Calculations with PBE in the unnamed code are used to determine the biaxial strain in the (001) plane at which the effective hole mass of GaCuSiO4 (Cc) equals 3.9 mₑ, within 0.1 mₑ. Calculations can be carried out at the following settings only: -1, -0.5, 0, +0.5 and +1 %.

A starting value of 3.6 mₑ is obtained at -0.5 %. As the result lies too low and one run gives no direction, a second calculation is carried out at +0.5 %. It yields 3.3 mₑ. The linear estimate from the last two runs is about -1.50 %. Since -1 % is the nearest available setting, it is chosen, and it gives 3.9 mₑ. This value is accepted, as it lies within the tolerance of the target.